I wanted to find which of 9 films with (100) faces has an ionisation energy of 5.7 eV, within 0.2 eV, calculating the ionisation energy for one candidate at a time with PBEsol in GPAW 26.7.0. The table below gives the mean nearest-neighbour distance of each candidate, taken from earlier calculations.

| candidate | crystal structure | film | mean nearest-neighbour distance (Å) |
|---|---|---|---|
| AlGa2Bi3(100) | I-4m2 | 9.0 Å | 2.73 |
| LiSbTe2(100) | P-42_1m | 11.0 Å | 2.91 |
| PtF4(100) | Fdd2 | 13.9 Å | 1.90 |
| Cd2Pb3Te5(100) | C2/m | 6.4 Å | 2.87 |
| Cd3Te2Se(100) | I-4m2 | 9.0 Å | 2.68 |
| GeO2(100) | rutile | 6.6 Å | 1.86 |
| ZnCd2Te3(100) | I-4m2 | 9.0 Å | 2.68 |
| Zn2HgSe3(100) | Imm2 | 4.1 Å | 2.41 |
| NaGeNO(100) | Pca2_1 | 14.0 Å | 1.90 |

I guide the choice by a trend seen in earlier results for films with (100) faces: those with a larger mean nearest-neighbour distance mostly have a lower ionisation energy. I started with LiSbTe2(100) and obtained 4.9 eV. Since the value falls short of the target, I took ZnCd2Te3(100), whose mean nearest-neighbour distance is smaller at 2.68 Å. The result was 5.2 eV. A straight line through the last two results puts the target at a mean nearest-neighbour distance of about 2.30 Å. Of the remaining candidates, Zn2HgSe3(100) comes nearest (2.41 Å), and it gave 5.6 eV. This crystal is the one I was looking for.